### Search over biaxial strain in the (0001) plane for a chosen mean nearest-neighbour distance of GeC5 (P3m1)

Calculations with r2SCAN in GPAW 26.7.0 were used to find at which biaxial strain in the (0001) plane the mean nearest-neighbour distance of GeC5 (P3m1) came to 1.598 Å, within 0.001 Å. Only the settings -1.2, 0, +1.2 and +2.4 % were open to calculation.

A first calculation at 0 % yielded 1.593 Å. The value so far was too low. Since stretching a crystal usually moves its atoms apart, the next run used +1.2 %, which gave 1.597 Å. This was within the tolerance, and the search ended.